# The strain normal to the plane of B2PN (Cm) as a function of biaxial strain in the (001) plane, and where it hits the target

This search concerns B2PN (Cm): which biaxial strain in the (001) plane gives a strain normal to the plane of 0.47 %, within 0.06 %? Each run is a PBEsol calculation in VASP 6.6.1. Only the settings -1.5, -0.75, +0.75 and +1.5 % are available, so the search is limited to these values.

First setting: −0.75 %. Result: 0.30 %.
So far the result is too low. We know that a crystal that is stretched in a plane usually gets thinner across it, so the next run uses −1.5 %. It gives 0.61 %.
No setting meets the tolerance. The target 0.47 % falls between −1.5 % and −0.75 %, two neighbouring settings, and the closer of the two is −1.5 % at 0.61 %. Interpolating linearly between them gives about −1.16 %.